What strain along [1-100] under uniaxial stress gives Ag (hcp) a product of resistivity and mean free path of 8.35 ×10⁻¹⁶ Ω m², within 0.01 ×10⁻¹⁶ Ω m²? PBEsol calculations in the unnamed plane-wave code provide the answer. Calculations are available only at 0, +1, +2 and +3 %.

A first run at 0 % yields 8.22 ×10⁻¹⁶ Ω m². Too low at the end of the range: the first run leaves only one side to search. Running +2 % next gives 8.33 ×10⁻¹⁶ Ω m². Continuing in the same direction, a run at +3 % gives 8.38 ×10⁻¹⁶ Ω m². The target of 8.35 ×10⁻¹⁶ Ω m² falls between the results for the adjacent settings +2 % and +3 %, and neither is within the tolerance. Interpolation gives about +2.4 %. Of the settings available, +2 % is closest, with 8.33 ×10⁻¹⁶ Ω m².